## Finding the thickness of a film with (010) faces that gives Cu2SiSeS2 (Imm2) a set mean nearest-neighbour distance

We sought the thickness of a film with (010) faces at which the mean nearest-neighbour distance of Cu2SiSeS2 (Imm2) reached 2.187 Å to within 0.001 Å, using HSE06 calculations in VASP 6.6.1. Runs were possible only at 5.5, 11, 16.5 and 22 Å.

Starting at 5.5 Å, we obtained 2.180 Å.

With the first run at one end of the range and its value too low, the remaining settings all lay on one side. We ran 11 Å next and obtained 2.187 Å.

The value was within the tolerance, which ended the search.